**Crystals that contain nickel: a search by mean nearest-neighbour distance**

Our task is to find, among 13 crystals that contain nickel, a crystal whose mean nearest-neighbour distance is 2.42 Å, within 0.01 Å. We use SevenNet-l3i5 in SevenNet and calculate one candidate after another.

The table below lists the mean atomic mass of each candidate, which we already know.

```
candidate	mean atomic mass (u)
MnFe2Ni5Pd4 (Pmm2)	73.8
Nb4Ni3P8 (P-4m2)	53.0
CoNi6Pd (P4/mmm)	64.7
Co3Ni (Imm2)	58.9
NiPd2Pt2Ge (Pmmm)	122.4
Zr6NiGe2 (P-62m)	83.5
CoNi3Cu2Sn6 (P-3m1)	89.5
MgNiF4 (Cmmm)	26.5
MnAl4Co2Ni (Cmmm)	42.4
NiPtGe (P6_3/mmc)	108.8
MgNi2Si (P6_3/mmc)	42.4
Co3Ni2Si10 (Immm)	38.3
TiFeNi3Pd3 (P-4m2)	74.9
```

To choose well, we use what earlier results show for crystals that contain nickel, namely that a higher mean atomic mass mostly comes with a larger mean nearest-neighbour distance.

Our first candidate, TiFeNi3Pd3, gives 2.60 Å. The value is above the target. We move to a lower mean atomic mass and pick MgNi2Si, with 42.4 u, which gives 2.42 Å. This crystal meets the target of 2.42 Å, so no more candidates need to be checked. In total the search took two runs.